Density of BaTe (rock salt) as a function of biaxial strain in the (110) plane

The aim is to find the biaxial strain in the (110) plane at which the density of BaTe (rock salt) reaches 5.176 g/cm³, within 0.010 g/cm³. This is determined by calculations with PBEsol in Quantum ESPRESSO 7.5. Calculations can be carried out only at the following settings: -2, -1, 0, +1 and +2 %.

A first calculation at 0 % gives a value of 5.244 g/cm³.

At this stage the result was too high. It is known that stretching a crystal usually lowers its density. Accordingly, the search moved to +1 %, where the calculated value was 5.180 g/cm³. As this is within the tolerance of the target value, no further runs were made. The search required two runs.